## Setting the Fermi velocity of Pt (fcc) by adjustment of pressure

Calculations with PBE in Quantum ESPRESSO are used to find the pressure that brings the Fermi velocity of Pt (fcc) to 4.221 ×10⁵ m/s within 0.007 ×10⁵ m/s. Calculations are available only at the following settings: 0, 1.5, 3 and 6 GPa.

A first calculation at 0 GPa yields 4.093 ×10⁵ m/s. The first run used the setting at one end of the available range, and its result was too low. Only settings on one side therefore remain, and the next run uses 1.5 GPa. It gives 4.127 ×10⁵ m/s.

Using a linear estimate from the last two runs, the target lies at about 5.6 GPa. The nearest available setting, 6 GPa, gives 4.224 ×10⁵ m/s. This satisfies the tolerance, and the search is concluded.

The table below lists each run described above, in the order performed.

```
pressure (GPa),mean Fermi velocity (×10⁵ m/s)
0,4.093
1.5,4.127
6,4.224
```